Which pressure brings the volume per atom of ZnGeO3 (R-3) to 9.755 Å³, within 0.010 Å³? PET-OMAD-S calculations in UPET 0.3.1 are made at several settings to find out. The available settings are limited to 0, 1.5, 3 and 4.5 GPa.

The first run, at 0 GPa, gives 9.913 Å³. It is known that pressure lowers the volume per atom. The value so far being too high, 1.5 GPa was chosen next and gave 9.831 Å³. A linear estimate from the last two results puts the target near 2.9 GPa. The closest setting is 3 GPa, which gives 9.752 Å³. This lies within the tolerance of the target, so the search ends.